### Searching crystals of space group P3m1 that contain antimony for a wanted isotopically pure lattice thermal conductivity at 300 K

The task was to find a crystal with an isotopically pure lattice thermal conductivity at 300 K of 15 W/(m K), within 1 W/(m K), among 11 crystals of space group P3m1 that contain antimony. Calculations used r2SCAN in the unnamed plane-wave code, one crystal after another.

The table below lists the known mean atomic mass of each candidate.

| candidate | mean atomic mass (u) |
|---|---|
| Al6SbP5 | 36.5 |
| Ga2InSbAs2 | 87.6 |
| GaB2Sb3 | 76.1 |
| Ga6SbAs3P2 | 68.9 |
| In6SbAs4P | 95.1 |
| Ga5InSb6 | 99.5 |
| Ga6SbAs4P | 72.6 |
| Ga2InSb2P | 88.1 |
| Al6SbAs4P | 51.2 |
| In2SbAs | 106.6 |
| GaInSbP | 84.3 |

Earlier results for crystals of space group P3m1 that contain antimony showed a pattern. Those with a higher mean atomic mass mostly had a lower isotopically pure lattice thermal conductivity at 300 K. This guided the choice.

1. GaB2Sb3 was calculated first. The isotopically pure lattice thermal conductivity at 300 K was 47 W/(m K).
2. That was too high. So a crystal with a higher mean atomic mass came next: In2SbAs, with 106.6 u. It gave 12 W/(m K).
3. The linear estimate gave a mean atomic mass of about 104.0 u. Ga5InSb6, at 99.5 u, was the nearest candidate left. Its result was 15 W/(m K).

This was the one. It met the target of 15 W/(m K), and the search ended after three runs.